This search concerns GaInSe2 (single layer). We want the share of Se replaced by Te at which its in-plane Young's modulus is 51.96 N/m, within 0.20 N/m. All runs use PBEsol in the unnamed code. Only the settings 0, 25, 50, 75 and 100 % can be used for the runs.

The search starts at 100 %, with a result of 49.03 N/m. The first setting was at the edge of the range. Its result is too low. The remaining settings all lie on one side of it. Next comes 50 %, which gives 52.68 N/m. Between 50 % and 100 % the target must be crossed. So the next run is at 75 %. This gives 51.57 N/m. The closest result is 51.57 N/m, from 75 %. It is still outside the tolerance. The target 51.96 N/m lies between the results for the neighbours 50 % and 75 %. A straight line between these results crosses the target at about 66 %.